# Finding the biaxial strain in the (001) plane at which TiCo3Rh3Mo (P4mm) reaches a chosen density

For TiCo3Rh3Mo (P4mm), we look for the biaxial strain in the (001) plane at which the density comes to 10.579 g/cm³, allowing a deviation of 0.010 g/cm³. Each run uses PBEsol in the unnamed plane-wave code. Calculations are available only at the following settings: -0.8, 0, +0.8 and +1.6 %.

At 0 %, the first result is 10.490 g/cm³. Recall that stretching a crystal usually lowers its density. The value so far being too low, the next run takes −0.8 %, and the result is 10.579 g/cm³. Here the result meets the target within the tolerance, and the search is complete after two runs.